## Finding the biaxial strain in the (001) plane that gives ZnAl (Cm) a target strain normal to the plane

The aim is to find the biaxial strain in the (001) plane at which ZnAl (Cm) has a strain normal to the plane of 0.5 % (tolerance 0.1 %). Calculations were run with PBE in VASP. The available settings are limited to -1, -0.5, +0.5 and +1 %.

The first run, at -1 %, gives 1.0 %. The value so far is too high. Since a crystal that is stretched in a plane usually gets thinner across it, the next run used -0.5 %, which gave 0.4 %. This meets the target within the tolerance, and the search finished after two runs.